## Search over biaxial strain in the (0001) plane for a target volume per atom of GaN (wurtzite)

Runs with PET-MAD-S 1.6 in UPET 0.3.1 were carried out on GaN (wurtzite) to find the biaxial strain in the (0001) plane that gives a volume per atom of 11.030 Å³, within 0.030 Å³. The choice of setting is confined to -2, -1, 0, +1 and +2 %, as runs cannot be performed anywhere else.

A first run was made at +1 %, giving 11.542 Å³. It is known that stretching a crystal usually gives it more volume. As the current value is too high, -1 % is chosen for the next run, and a value of 11.197 Å³ is obtained. Drawing a straight line through the last two results gives about -2.0 % for the target. At -2 %, the nearest setting available, 11.027 Å³ was found. As the target is reached within the tolerance, the search is stopped. Three runs were made in all.

The table below lists every run described above, in chronological order.

| strain (%) | volume per atom (Å³) |
|---|---|
| 1 | 11.542 |
| -1 | 11.197 |
| -2 | 11.027 |